## Identifying a crystal with a set formation energy among crystals that contain indium

One at a time, 11 crystals that contain indium are calculated with r2SCAN in VASP until one gives a formation energy of -0.805 eV/atom within 0.080 eV/atom.

As a starting point, the table below gives the mean nearest-neighbour distance of each candidate from earlier calculations.

| candidate | mean nearest-neighbour distance (Å) |
|---|---|
| ZnIn2Te4 (I-4) | 2.71 |
| GaIn2AsP2 (Cm) | 2.49 |
| YAlIn2N4 (Ama2) | 2.01 |
| AlGaIn2S6 (R3) | 2.42 |
| InCuGe (half-Heusler) | 2.69 |
| MnCr3GaIn (P4mm) | 2.47 |
| LaInAu2O4 (C2/m) | 2.08 |
| Li2LaIn (Heusler) | 3.08 |
| Y6ScInN8 (P2/m) | 2.39 |
| In4CuAg (I422) | 2.85 |
| In4Ag3Sn (P4mm) | 3.06 |

Earlier results for crystals that contain indium indicate that those with a larger mean nearest-neighbour distance mostly have a higher formation energy, which is used to guide the search.

The first candidate, ZnIn2Te4, gives a formation energy of -0.504 eV/atom. Since the value is too high, GaIn2AsP2 is tried next, having a smaller mean nearest-neighbour distance of 2.49 Å. It yields -0.388 eV/atom. The result for GaIn2AsP2 moved away from the target, against the rule of thumb, so mean nearest-neighbour distance is not the only factor. The search continues. A smaller mean nearest-neighbour distance is needed, and Y6ScInN8 (2.39 Å) is calculated next, returning -1.769 eV/atom. A straight line through the last two results puts the target at a mean nearest-neighbour distance of about 2.46 Å. Closest among those left is MnCr3GaIn (2.47 Å), which gives 0.297 eV/atom. Next comes AlGaIn2S6, whose mean nearest-neighbour distance of 2.42 Å is closest to the linear estimate of 2.43 Å. Its result is -0.811 eV/atom. Matching the target of -0.805 eV/atom, this crystal is the one sought, found after five runs.